Search for a specified phonon-limited resistivity at 300 K among crystals of three elements

Which of 11 crystals of three elements has a phonon-limited resistivity at 300 K of 14.7 μΩ cm, to within 1.0 μΩ cm? To answer this, the phonon-limited resistivity at 300 K is calculated for individual candidates in turn, using PBEsol in the unnamed code. Earlier calculations provide the Fermi velocity for each candidate. These values are given in the following table.

| candidate | structure | mean Fermi velocity (×10⁵ m/s) |
|---|---|---|
| TaNbW2 | Heusler | 7.1 |
| ZrHfC2 | R-3m | 5.8 |
| HfTiN2 | R-3m | 6.7 |
| NbVMo2 | F-43m | 6.4 |
| InAu2Sb | P-6m2 | 9.6 |
| ZrTiN2 | P4/mmm | 7.5 |
| Sc2AsSe | R-3m | 5.8 |
| TiGa2Ag | P-6m2 | 3.7 |
| ZrNbSi2 | R-3m | 3.8 |
| TiTaC2 | P4/mmm | 6.9 |
| AgAuSn2 | P-3m1 | 10.5 |

Among crystals of three elements, a higher Fermi velocity has in earlier results mostly gone with a lower phonon-limited resistivity at 300 K. The choice of candidates is guided accordingly.

A first calculation, for ZrNbSi2, gives 53.0 μΩ cm. To lower the result, the next crystal has a higher Fermi velocity: InAu2Sb, at 9.6 ×10⁵ m/s. Its calculation gives 14.2 μΩ cm. The search is therefore complete, with this crystal as the result after two runs.